Mg2SiO4 (P-3m1): share of O replaced by N required for a target gap between filled and empty levels

The task is to find the share of O replaced by N that brings the gap between filled and empty levels of Mg2SiO4 (P-3m1) to 4.793 eV, within 0.200 eV, with PBEsol calculations in the unnamed plane-wave code. No settings other than 0, 3.12, 6.25 and 12.5 % were accessible to the calculations.

The initial run at 3.12 % yields 0.741 eV. This is too low, and a single run does not show which way to go, so a second run is made at 0 %. It gives 4.679 eV. With this value inside the tolerance, no further runs are needed.